How the Poisson's ratio of BP (zinc blende) depends on share of B replaced by Al

The target is a Poisson's ratio of 0.2551 for BP (zinc blende), within 0.0070. I varied the share of B replaced by Al and calculated each setting with PBEsol in Quantum ESPRESSO. At the moment the only settings I can compute are 0, 25, 50, 75 and 100 %.

Starting at 50 %, I got 0.2335. That is too low. One run doesn't show which way to go, so I made a second one at 100 %. It gives 0.2751.

A linear estimate through the last two runs points to about 76 %. 75 % is the nearest setting available, and it gives 0.2571. This is close enough to 0.2551. The search ends after three runs.